Matching a wanted minimum direct gap within crystals of space group Amm2

The 13 crystals of space group Amm2 are searched for a minimum direct gap of 3.513 eV, within 0.090 eV, by calculating one candidate at a time with TPSS in VASP 6.6.1. Geometries come from a prior relaxation with PBEsol. The table gives the mean atomic mass, already known, for every candidate.

```
candidate   mean atomic mass (u)
K4Ag2BiAs                  82.00
ZrTiPb2O6                  64.95
Ba2ZrTiO6                  50.97
Ba2SrTi3O9                 43.32
Zn3CdSe4                   78.05
Li5PS4Cl2                  22.07
Ba2TiPbO6                  62.57
MgZnCd2O4                  47.31
TiSnPb2O6                  67.70
Sr2ZrTiO6                  41.03
BaZr2PbO6                  62.30
Ca2ZrTiO6                  31.52
Ag5PS4Cl2                  64.12
```

For crystals of space group Amm2, earlier results link a higher mean atomic mass mostly to a smaller minimum direct gap. The search uses this to choose candidates. The first candidate is ZrTiPb2O6, with a minimum direct gap of 2.763 eV. Since the value is too low, the search moves to a lower mean atomic mass: Ba2ZrTiO6 (50.97 u), giving 3.206 eV. A linear estimate from the last two results places the target near a mean atomic mass of 41.28 u. The closest remaining candidate is Sr2ZrTiO6, at 41.03 u, giving 3.240 eV. The result is too low, so Ca2ZrTiO6 follows, with a lower mean atomic mass of 31.52 u. It yields 3.457 eV. The value falls inside the tolerance, so the search stops with this crystal.